Screening films with (11-20) faces for a target net spin moment per atom

To find a net spin moment per atom of 0.747 μB within 0.030 μB among 8 films with (11-20) faces, candidates are calculated one at a time with LDA in VASP 6.6.1. Earlier calculations give the following values of mean nearest-neighbour distance for the candidates.

```
candidate       crystal structure   film  mean nearest-neighbour distance (Å)
LaNdO3(11-20)                P3m1  3.8 Å                               2.1836
CrCuSe2(11-20)                R3m  7.3 Å                               2.3391
NiPt(11-20)                  R-3m  8.0 Å                               2.4967
CoAg(11-20)               WC type  5.3 Å                               2.3692
MnTe(11-20)             NiAs type  6.1 Å                               2.5365
MnSiSb2(11-20)               P3m1  5.9 Å                               2.4020
NaSmS2(11-20)                R-3m  4.0 Å                               2.6132
NaFeO2(11-20)                R-3m  8.6 Å                               1.9542
```

Since earlier results for films with (11-20) faces show that a larger mean nearest-neighbour distance mostly goes with a larger net spin moment per atom, the choice follows this trend.

For the first candidate, LaNdO3(11-20), the net spin moment per atom is 0.600 μB. Since the result is too low, we turn to a larger mean nearest-neighbour distance and take CoAg(11-20) (2.3692 Å). It gives 0.804 μB. A straight line through the last two results puts the target at a mean nearest-neighbour distance of about 2.3173 Å. Of those left, CrCuSe2(11-20) (2.3391 Å) comes nearest and gives 0.747 μB. This crystal matches the target of 0.747 μB within tolerance and is the one sought, found after three runs.